Among 11 crystals that contain copper, a crystal with a band gap of 2.85 eV (tolerance 0.04 eV) was sought. Each candidate was calculated in turn with G0W0@HSE06 in VASP. The structures were not relaxed in these runs. They had been relaxed earlier with HSE06.

The mean atomic mass of each candidate was already known and is listed below.

```
candidate    structure  mean atomic mass (u)
YCuSO           P4/nmm                 50.13
CuInS2           I-42d                 60.62
Al2CuAuSe4         I-4                 78.80
Y2Cu2SeSO2        Imma                 55.99
Y4Cu4SeS3O4       I4mm                 53.06
Y4Cu4Se3SO4       I4mm                 58.92
AlCuSe2          I-42d                 62.12
GaCuO2            R-3m                 41.32
Ga2Cu2Se3S          C2                 66.94
YCuSeO          P4/nmm                 61.86
GaCuS2           I-42d                 49.35
```

The candidates were ordered using a trend found in earlier results for crystals that contain copper: those with a higher mean atomic mass mostly had a smaller band gap.

A first calculation for Y2Cu2SeSO2 returned 2.49 eV. To bring the value up, a lower mean atomic mass was needed. GaCuS2, at 49.35 u, was calculated and returned 2.12 eV. GaCuS2 did not follow the rule of thumb: its result moved away from the target. The mean atomic mass alone was therefore not decisive, and further candidates were calculated. Since the value fell short of the target, GaCuO2 was chosen for its lower mean atomic mass of 41.32 u. The result was 2.86 eV. This crystal matched the requirement, and the search ended after three runs.